**Biaxial strain in the (0001) plane required for a specified strain normal to the plane in MgZn5O6 (R3)**

For MgZn5O6 (R3), the biaxial strain in the (0001) plane is varied until the strain normal to the plane equals −1.1 % within 0.2 %. Each run is a MACE-MPA-0 calculation in MACE. Only the settings -2, -1, +1 and +2 % can be run.

The search starts at +2 %, which gives −1.9 %. The current value is too low. Since a crystal that is stretched in a plane usually gets thinner across it, the next run uses −1 %. It gives 0.9 %.

The last two runs, joined by a straight line, give an estimate of about +1.1 %. The next run is at +1 %, the nearest setting available, and gives −1.0 %. The target of −1.1 % is met within tolerance, and the search stops here.